This search goes through 11 crystals that contain zinc looking for a mean nearest-neighbour distance of 2.565 Å, within 0.030 Å. We run PBE in VASP on one candidate at a time.

Below is the mean atomic mass for every candidate, known before the search starts.

| candidate | mean atomic mass (u) |
|---|---|
| Na2Zn2AgAu (P-6m2) | 80.26 |
| ZnRuP2 (R3m) | 57.10 |
| Zn4Te3Se (P-43m) | 90.41 |
| Zn8Te3Se3S2 (Pmm2) | 75.43 |
| LaZnNi2Si (I4mm) | 69.95 |
| Zn3Te2Se (P3m1) | 88.39 |
| ZnNi4O5 (Immm) | 38.01 |
| MgZnSi2O6 (P2/m) | 24.18 |
| ZnTl2Br4 (P2_1) | 113.39 |
| Ba2ZnSeO6 (Fm-3m) | 51.50 |
| Mg3Zn2CdO6 (Cm) | 34.34 |

We lean on earlier results for crystals that contain zinc, in which a higher mean atomic mass mostly goes together with a larger mean nearest-neighbour distance. First up is Ba2ZnSeO6, with a mean nearest-neighbour distance of 2.102 Å. The value is too low, so we went for Zn4Te3Se, which has a higher mean atomic mass of 90.41 u. It gives 2.583 Å. This meets the target: Zn4Te3Se comes out at 2.583 Å, after two runs.